This search looked among 10 crystals that contain copper for one with a Fermi velocity of 5.26 ×10⁵ m/s, within 0.40 ×10⁵ m/s, calculating one candidate after another with PBE in SIESTA 5.4.2.

The table below lists the volume per atom of each candidate, taken from earlier calculations.

| candidate | structure | volume per atom (Å³) |
|---|---|---|
| Al2NiCu | P3m1 | 13.549 |
| TiAlCu | I4mm | 14.673 |
| CdCuO2 | P-4m2 | 12.190 |
| Cu3Au | Fm-3m | 13.697 |
| Al3Cu | P-3m1 | 15.149 |
| TiCu | R-3m | 14.493 |
| CoCu3 | Fm-3m | 11.782 |
| CuAuSnSb | P3m1 | 22.032 |
| CuAu2 | P-3m1 | 16.447 |
| ZnCuO2 | R3m | 12.042 |

The candidates were ordered using earlier results for crystals that contain copper: in those, a larger volume per atom mostly meant a higher Fermi velocity. CdCuO2 came first and gave a Fermi velocity of 4.51 ×10⁵ m/s. The value was below the target. A larger volume per atom was needed, and Cu3Au, at 13.697 Å³, gave 11.10 ×10⁵ m/s. The value was above the target. A smaller volume per atom was needed, and Al2NiCu, at 13.549 Å³, gave 5.32 ×10⁵ m/s. The crystal sought had been found, after three runs.